At which pressure does the mean nearest-neighbour distance of ZrO2 (fluorite) reach 2.159 Å, within 0.002 Å? I answer this with LDA calculations in CP2K 2026.2. Keep in mind that the calculations cover just 0, 4, 8, 12 and 16 GPa. Values in between were not computed.

My first run, at 0 GPa, gives 2.176 Å. The current result is too high. I use the fact that pressure usually brings the atoms closer together to choose the side, and run 4 GPa. The result is 2.165 Å. I fit a straight line to the last two runs and read off about 6.2 GPa. The run at 8 GPa, the nearest available setting, gives 2.156 Å. I have to stop without a setting that fits. 4 GPa and 8 GPa sit next to each other and bracket 2.159 Å, but each result is outside the tolerance. Of the two, 8 GPa comes closest at 2.156 Å. On a straight line between them, the target would be met at about 6.7 GPa.

I summarize the runs described so far in this table, keeping the order in which they were done.

```
pressure (GPa)  mean nearest-neighbour distance (Å)
0                                             2.176
4                                             2.165
8                                             2.156
```